Task: find the biaxial strain in the (0001) plane at which GaIn3Se3S (P3m1) has a strain normal to the plane of 1.09 % (tolerance 0.10 %). Calculations are run with PBE+D3(BJ) in GPAW 26.7.0. Only the settings -1.6, -0.8, +0.8 and +1.6 % are available for calculation.

A first run at +0.8 % gives -0.56 %. Result so far: too low. It is known that a crystal that is stretched in a plane usually gets thinner across it. Accordingly, -1.6 % was run next and gave 1.11 %. This falls within the tolerance, so no further settings were tried. Interpolation between the runs puts the exact value of 1.09 % at about -1.571 %.